### Search among crystals that contain lanthanum for a specified value of the minimum direct gap

Among 11 crystals that contain lanthanum, the one with a minimum direct gap of 0.901 eV, within 0.100 eV, is sought. The minimum direct gap is calculated for one candidate at a time with B3LYP in VASP. The geometries were not relaxed in these calculations but had been optimized earlier with PBE. The candidates are listed below together with their mean atomic masses, which are known in advance.

| candidate | mean atomic mass (u) |
|---|---|
| LaTi2TaO8 (I-4m2) | 45.3 |
| LaTaGe2O8 (I-4m2) | 49.4 |
| LaScO3 (P3m1) | 46.4 |
| LaNbO4 (P-4m2) | 49.3 |
| LaCuO2 (R-3m) | 58.6 |
| LaBeSbO (P4/nmm) | 71.4 |
| LaAgO2 (R-3m) | 69.7 |
| LaZnSbO (P4/nmm) | 85.5 |
| La4Se3S2O2 (Amm2) | 80.8 |
| La2YScO6 (Pm) | 50.8 |
| LaTaSi2O8 (I-4m2) | 42.0 |

Earlier results for crystals that contain lanthanum show that those with a higher mean atomic mass mostly have a smaller minimum direct gap. This was used to guide the choice of candidates.

The first candidate is LaTaSi2O8, for which a minimum direct gap of 4.921 eV is obtained. As the value exceeds the target, a candidate with a higher mean atomic mass is chosen, namely La4Se3S2O2 (80.8 u), which yields 2.285 eV. A crystal with a higher mean atomic mass is required because the result lies above the target. LaZnSbO, with a mean atomic mass of 85.5 u, is calculated next and gives 0.966 eV. As this value lies within the tolerance of the target, the search among the crystals was concluded with this candidate.